# Searching crystals of space group P4/mmm that contain silicon for a target longitudinal speed of sound

Using SevenNet-l3i5 in SevenNet, we calculate the longitudinal speed of sound of 11 crystals of space group P4/mmm that contain silicon one after the other until one of them comes within 0.08 km/s of 5.37 km/s.

We start from results that are already available. Earlier calculations give the following values of mean nearest-neighbour distance for the candidates.

| candidate | mean nearest-neighbour distance (Å) |
|---|---|
| NiRuSi2 | 2.486 |
| BaSc4Si3 | 2.873 |
| NaLaSi2O6 | 1.954 |
| Co2NiRuSi8 | 2.333 |
| TiCo2RuSi8 | 2.373 |
| Ca6SiGeO2 | 2.555 |
| Ca6SiSnO2 | 2.587 |
| Mg4SiGe | 2.759 |
| BaMg4Si3 | 2.784 |
| FeSi2 | 2.353 |
| La2MgSiO6 | 2.000 |

In crystals of space group P4/mmm that contain silicon, as earlier results show, the longitudinal speed of sound mostly decreases as the mean nearest-neighbour distance becomes larger. This served as our guide in the search. Our first candidate, La2MgSiO6, gives a longitudinal speed of sound of 7.06 km/s. Too high, so we move to a larger mean nearest-neighbour distance. The candidate Mg4SiGe has 2.759 Å and gives 5.94 km/s. Since the value is too high, the next choice is BaSc4Si3, with a larger mean nearest-neighbour distance of 2.873 Å. Its result is 5.38 km/s. This is within the tolerance of the target value, so this crystal is the one we wanted and no further candidates need to be checked.